### Which of the films that contain rubidium has the wanted surface energy?

We search 10 films that contain rubidium for a surface energy of 0.25 J/m², within 0.01 J/m², calculating one candidate after another with PBE as implemented in the unnamed plane-wave code. For reference, the following table lists the mean nearest-neighbour distance of each candidate, taken from earlier calculations.

| candidate | crystal structure | film | mean nearest-neighbour distance (Å) |
|---|---|---|---|
| RbLuSO(11-20) | R3m | 3.7 Å | 2.376 |
| Rb2NiTe2(010) | Immm | 8.2 Å | 2.909 |
| RbF(001) | rock salt | 23.0 Å | 2.846 |
| RbScO2(11-20) | P6_3/mmc | 4.9 Å | 2.204 |
| Rb2SnO2(100) | P2_12_12_1 | 8.8 Å | 2.345 |
| CsRb4Ca2As3(100) | I4/mmm | 5.5 Å | 3.278 |
| RbCl(001) | rock salt | 6.7 Å | 3.286 |
| RbAu(110) | CsCl type | 14.8 Å | 3.590 |
| RbBiO2(001) | C2/c | 10.1 Å | 2.275 |
| RbKCl2(110) | P4/mmm | 13.1 Å | 3.219 |

Earlier work on films that contain rubidium suggests a helpful rule for them: where the mean nearest-neighbour distance is larger, the surface energy is mostly lower. This guides the choice.

Our first calculation, for CsRb4Ca2As3(100), yields 0.19 J/m². The last result is too low, which points to a crystal with a smaller mean nearest-neighbour distance. For RbKCl2(110), with 3.219 Å, we get 0.11 J/m². This moves away from the target despite the rule of thumb, a reminder that the mean nearest-neighbour distance is only a rough guide. We continue with RbKCl2(110) set aside. Since the result is below the target, the next candidate should have a smaller mean nearest-neighbour distance. We pick RbF(001) (2.846 Å), which gives 0.15 J/m². Since the result is below the target, the next candidate should have a smaller mean nearest-neighbour distance. We pick RbLuSO(11-20) (2.376 Å), which gives 0.23 J/m². A linear estimate through the two most recent results gives a mean nearest-neighbour distance of about 2.258 Å. Of the candidates still available, RbBiO2(001) lies nearest at 2.275 Å, and its result is 0.25 J/m². So this crystal is the one sought, found in five runs.